A minimum direct gap of 0.42 eV, within 0.02 eV, is sought among 11 crystals that contain germanium. Candidates are calculated one after another with LDA in GPAW 26.7.0 with local orbitals. Structure relaxation was done earlier, with rev-vdW-DF2. The mean atomic mass of each candidate is already known. It is listed below.

| candidate | mean atomic mass (u) |
|---|---|
| GeF2 (P2_12_12_1) | 36.9 |
| Ge2Sn2TeS3 (Pm) | 75.8 |
| AlGe2BiS5 (P3m1) | 60.2 |
| Ge2Sn2TeSe3 (Pm) | 93.4 |
| GeSnS2 (Pmn2_1) | 63.9 |
| Ge2BiSbTe5 (P3m1) | 123.8 |
| Ge2SeS (Pmc2_1) | 64.1 |
| InGe2BiS5 (P3m1) | 69.9 |
| Ge8Te2Se5S (Pm) | 78.9 |
| GeSnS2 (P2_1/m) | 63.9 |
| GaGe2BiS5 (P3m1) | 64.9 |

Earlier results for crystals that contain germanium suggest a rule. A higher mean atomic mass mostly comes with a smaller minimum direct gap. Candidates were chosen with this in mind.

1. The search starts with GeSnS2 (P2_1/m). The result is 1.00 eV.
2. The result is too high. The next crystal, Ge2Sn2TeS3, has a higher mean atomic mass of 75.8 u. It yields 0.50 eV.
3. A linear estimate from the last two results gives a mean atomic mass of about 77.7 u. The closest remaining crystal is Ge8Te2Se5S, at 78.9 u. Its result is 0.64 eV.
4. Contrary to the rule of thumb, Ge8Te2Se5S gives a result further from the target. The mean atomic mass does not account for everything. The search continues. To bring the value down I go to a higher mean atomic mass: Ge2Sn2TeSe3 at 93.4 u gives 0.55 eV.
5. From the last two results, a linear estimate gives a mean atomic mass of about 114.3 u. The next candidate is Ge2BiSbTe5, with 123.8 u. It gives 0.43 eV.

This crystal is the one sought. The search needed five runs in total.